The question is which share of Al replaced by Fe brings the volume per atom of LaAlO3 (cubic perovskite) to 11.59 Å³, within 0.03 Å³. Each run uses PBE in VASP 6.6.1. Available settings for runs: 0, 25, 50, 75 and 100 %, and none in between.

A first calculation at 50 % yields 11.15 Å³. Too low so far. With a single run the direction is unknown, so 75 % is tried next: 11.48 Å³. The last step went the right way but not far enough. At 100 %, further on, the result is 11.58 Å³. That meets the target of 11.59 Å³ within tolerance. The search stops here, after three runs.